This brief seeks the share of Te replaced by Se that brings the density of ZrTe (NiAs type) to 7.43 g/cm³ within 0.03 g/cm³, using PBEsol in the unnamed code. Runs can be performed only at 0, 33.3, 50, 83.3 and 100 %.

First run: 7.34 g/cm³ at 100 %.
An extreme setting was tried first and gave too low a value. The remaining options all lie on one side, so 83.3 % comes next: 7.43 g/cm³.
The result is close enough to the target, and no further runs are needed.